## Screening of crystals of three elements for maximum zone-centre phonon frequency without LO shift

The search seeks, among 8 crystals of three elements, one with a maximum zone-centre phonon frequency without LO shift of 323.35 cm⁻¹ to within 10.00 cm⁻¹, calculating each candidate in turn with SevenNet-l3i5+D3(BJ) in SevenNet.

Earlier calculations provide the volume per atom for every candidate, as shown below.

| candidate | structure | volume per atom (Å³) |
|---|---|---|
| Mg2Ga2O5 | P2_1/m | 12.02 |
| TaNbP2 | Imm2 | 15.54 |
| HgCdSe2 | P-4m2 | 29.20 |
| ZnHgS2 | P3m1 | 22.61 |
| Sc4InN5 | C2/m | 11.52 |
| SiPbS4 | P-4m2 | 22.82 |
| YNbO4 | P-4m2 | 11.49 |
| ScIn3O6 | R3 | 12.70 |

For crystals of three elements, earlier results indicate that the maximum zone-centre phonon frequency without LO shift mostly falls as the volume per atom rises: a larger volume per atom usually means a lower maximum zone-centre phonon frequency without LO shift. This informs the selection. The first calculation, of ScIn3O6, yields 600.10 cm⁻¹. To lower the result, ZnHgS2, with a larger volume per atom of 22.61 Å³, is calculated next: 329.49 cm⁻¹. It is thus the crystal sought, found after two runs.